Calculations with PBEsol in VASP serve to determine the biaxial strain in the (001) plane at which NiPtSiGe (Pmn2_1) reaches a density of 10.572 g/cm³, within 0.020 g/cm³. The accessible settings are limited to -1.2, 0, +1.2 and +2.4 %, and no intermediate values can be run.

The first run, at +1.2 %, gives 10.329 g/cm³.

Because stretching a crystal usually lowers its density, a value that is too low indicates which side to search next. The choice is −1.2 %, giving 10.561 g/cm³. With 10.561 g/cm³, the run at −1.2 % meets the target. In total, two runs were made.